# Solution: choosing the biaxial strain in the (001) plane that gives LaB6 (Pm-3m) its wanted mean nearest-neighbour distance

For LaB6 (Pm-3m), find the biaxial strain in the (001) plane at which the mean nearest-neighbour distance comes to 1.813 Å within 0.002 Å. Each run is a calculation with PBEsol in the unnamed code. Only the following settings are available: -2.4, -1.6, -0.8 and 0 %.

Starting at 0 %, the result is 1.847 Å. Here the value is too high. It is known that stretching a crystal usually moves its atoms apart, so -1.6 % is chosen next. The run gives 1.824 Å. A straight line through the last two runs reaches the target at about -2.37 %. The nearest available setting is -2.4 %, which gives 1.812 Å. Here the result meets the target of 1.813 Å within the tolerance, and the search is finished.

Listed below, in order of execution, are the runs described so far.

```
strain (%)  mean nearest-neighbour distance (Å)
0                                         1.847
-1.6                                      1.824
-2.4                                      1.812
```